### A search of crystals that contain tantalum for a specified mean nearest-neighbour distance

Using WC in SIESTA, the mean nearest-neighbour distance is calculated for one candidate after another, in order to find which of 12 crystals that contain tantalum reaches 2.1898 Å within 0.0300 Å. For each candidate, the already known mean atomic mass is listed below.

| candidate | mean atomic mass (u) |
|---|---|
| Li2TaNbO6 (R-3) | 38.37 |
| TaAgO3 (cubic perovskite) | 67.36 |
| TaNbBi2 (Cm) | 172.95 |
| Ta3Al5W2 (P4/mmm) | 104.54 |
| Sr2TaBiO6 (Amm2) | 66.12 |
| TaAs (rock salt) | 127.94 |
| ZrTaSiN (R3m) | 78.57 |
| TaNb3O8 (C222) | 48.97 |
| TaNb3Sb4 (Pmm2) | 118.34 |
| Ba2LaTaO6 (C2/m) | 69.05 |
| TaAlO4 (Pbcn) | 45.32 |
| Ta6C5 (C2/m) | 104.16 |

Earlier results for crystals that contain tantalum show that those with a higher mean atomic mass mostly have a larger mean nearest-neighbour distance. This guides the choice of candidates. The first candidate is ZrTaSiN, whose mean nearest-neighbour distance comes out as 2.3157 Å. As the value exceeds the target, the next candidate should have a lower mean atomic mass. This is Sr2TaBiO6, at 66.12 u, which gives 2.0894 Å. The last two results, joined by a straight line, point to a mean atomic mass of about 71.64 u. The nearest candidate left is Ba2LaTaO6 (69.05 u), which gives 2.1750 Å. This crystal therefore satisfies the condition, and the search ends after three runs.